### Maximum zone-centre phonon frequency without LO shift among crystals of space group Pmmm

Task: among 13 crystals of space group Pmmm, find one with a maximum zone-centre phonon frequency without LO shift of 615 cm⁻¹, within 20 cm⁻¹. Each candidate is calculated in turn with PET-MAD-S 1.6 in UPET 0.3.1.

Earlier calculations give the bulk modulus of each candidate. The table lists them.

```
candidate    bulk modulus (GPa)
Ta3AgPtW3                 230.2
La2In3Sn2Pb                43.2
LiCdAu2Pt4                150.3
CsGeI2Br                   18.6
CsPbIF2                    26.2
ZrTiV2Si4                 135.0
CsCdIF2                    36.1
Ti2NbRu4W                 194.0
Ti4CN3                    252.0
Sc2Cu3Ru3C2               173.4
Ti3TaSi4                  139.4
Zr3GeO8                   213.8
Y2Zn8InAg                  79.2
```

Earlier results for crystals of space group Pmmm help here. In these, the maximum zone-centre phonon frequency without LO shift is mostly higher when the bulk modulus is higher.

LiCdAu2Pt4 is calculated first. Its maximum zone-centre phonon frequency without LO shift is 395 cm⁻¹. This is too low, so we need a higher bulk modulus. Ta3AgPtW3 has 230.2 GPa. Its result is 203 cm⁻¹. The rule of thumb did not hold for Ta3AgPtW3. Its result moved away from the target. The bulk modulus is not all that counts. The search goes on. Because the last result is too low, the search moves to a crystal with a higher bulk modulus, namely Ti4CN3 (252.0 GPa). The result is 620 cm⁻¹. So this is the crystal we wanted. It meets 615 cm⁻¹.